For MgTe (P6_3mc), the minimum direct gap should be 3.206 eV, within 0.007 eV. Which strain along [11-20] under uniaxial stress gives this? HSE06@PBE calculations in GPAW are used to find out. The geometries used here were relaxed with another method, PBEsol. The available settings are 0, +1, +2 and +3 %, and no others.

At +2 %, the first run gives 3.183 eV. This is below the target. With only one run, the direction is unclear. So we also run at +3 %. The result is 3.146 eV.

Draw a straight line through the last two results. It meets the target near +1.4 %. So the next run is at +1 %, which gives 3.220 eV. Settings +1 % and +2 % are neighbours. The target 3.206 eV lies between their results. Neither result is close enough. +1 % comes closest, with 3.220 eV. On a straight line between the two, the target is reached at about +1.4 %.